# Net spin moment per atom screening of films with (100) faces against a target value

Which of 11 films with (100) faces has a net spin moment per atom of 0.81 μB, within 0.03 μB? To answer this, candidates are calculated one after another using PBE in the unnamed plane-wave code.

The candidates and their density of states near the Fermi level, as obtained in earlier calculations, are tabulated below.

```
candidate,crystal structure,film,DOS within 0.2 eV of the Fermi level (states/eV per atom)
Fe7Os2C3(100),–,"8 Å, Os at the surface",0.959
VO2(100),P4_2/mnm,9.2 Å,0.402
VCrPt4(100),C2/m,16.8 Å,0.933
CoPd(100),C2/m,8.7 Å,1.280
CoCu(100),C2/m,8.2 Å,0.954
TiFeB2(100),Pmn2_1,4.5 Å,0.663
CoCu2O3(100),–,"8 Å, Co at the surface",0.736
V2SO3(100),–,"9 Å, S at the surface",0.379
TaMn(100),Cmmm,9.6 Å,0.841
Fe2CoNi(100),Imm2,7.4 Å,0.910
FeCoB2(100),Pmn2_1,9.0 Å,0.605
```

Previous results show a tendency, within films with (100) faces, for a higher density of states near the Fermi level to go with a larger net spin moment per atom. This informs the order in which candidates are examined.

1. A first calculation, for V2SO3(100), returns 0.33 μB.
2. The result lies below the target. The next choice, TiFeB2(100), has a higher density of states near the Fermi level of 0.663 states/eV per atom and gives 0.30 μB.
3. Contrary to expectation, TiFeB2(100) takes the value further from the target, which shows that the density of states near the Fermi level does not determine everything. The search goes on. Since the result is below the target, Fe2CoNi(100) is chosen next for its higher density of states near the Fermi level of 0.910 states/eV per atom. Its result is 1.96 μB.
4. Drawing a straight line through the two latest results gives a density of states near the Fermi level of about 0.739 states/eV per atom. CoCu2O3(100), with 0.736 states/eV per atom, is the nearest of those remaining and gives 0.44 μB.
5. Linear estimate from the last two results: density of states near the Fermi level about 0.778 states/eV per atom. Closest remaining candidate: TaMn(100), at 0.841 states/eV per atom. Result: 0.83 μB.

This is the crystal that was sought, and the search ends here.